Which of 9 crystals of space group Pmm2 that contain nitrogen had a formation energy of 0.140 eV/atom, within 0.030 eV/atom? To find out, we calculated the formation energy of one candidate at a time, using HSE06 in the unnamed plane-wave code.

For every candidate, the mean atomic mass was known in advance. It is given in the table below.

\begin{tabular}{lr}
\hline
candidate & mean atomic mass (u) \\
\hline
AlGa3Bi3N & 110 \\
HfTi2MoN4 & 53 \\
HfTi2VN4 & 48 \\
ZrHfTi2N4 & 53 \\
TiTa2NbN4 & 70 \\
HfTi2TaN4 & 64 \\
Ta2NbVN4 & 70 \\
Ta2NbRuN4 & 76 \\
HfTa2NbN4 & 86 \\
\hline
\end{tabular}

From earlier results we knew that, for crystals of space group Pmm2 that contain nitrogen, the formation energy mostly rose with the mean atomic mass. So when we needed a higher formation energy, we looked at candidates with a higher mean atomic mass.

Our first calculation was for ZrHfTi2N4, which gave -1.704 eV/atom. The last value was too low, so we looked for a higher mean atomic mass. With 110 u, AlGa3Bi3N fit, and it gave 0.123 eV/atom. The value lay within the tolerance, so this crystal was the one, and the search was complete after two runs.